In this protocol the strain along [001] under uniaxial stress is varied until the volume per atom of Al8As5P3 (Pm), calculated with PBEsol in GPAW, matches 21.59 Å³ within 0.02 Å³. Runs are available at -3.6, -2.4, -1.2 and 0 % and at no other setting.

Starting at 0 %, we obtain 22.01 Å³.

As the current result is too high and stretching a crystal usually gives it more volume, the search continues on the side this indicates, with -2.4 %. That run gives 21.73 Å³.

A linear estimate based on the two latest runs puts the target near -3.6 %. Running at -3.6 %, the nearest available setting, we obtain 21.59 Å³.

The run at -3.6 % gives 21.59 Å³, which is within the tolerance, so the search is complete after three runs.